This brief records a search for the share of Ga replaced by Gd that brings the volume per atom of Ga2O3 (R-3c) to 13.92 Å³, to within 0.30 Å³, using MACE-MPA-0 as implemented in MACE 0.3.16. Calculations are available only at the following settings: 0, 25, 50, 75 and 100 %.

At 100 %, the initial calculation yields 15.57 Å³.

An extreme setting was used for the first run, and the resulting value exceeded the target. The remaining settings all lie on one side of it. Of these, 75 % came next and gave 13.92 Å³. With this result inside the tolerance, the search stops.